Calculations with PBEsol in VASP determine the share of Ti replaced by Zr at which TiN (rock salt) has a Debye temperature of 770.01 K, to within 10.00 K. Runs are available only at 0, 25, 50, 75 and 100 %.

Run 1 at 100 % yields 679.26 K. The first run used the setting at one end of the range, and its value came out too low. That leaves only the settings on one side, so 50 % is tried next. It gives 774.24 K. The result lies within tolerance. Total: two runs.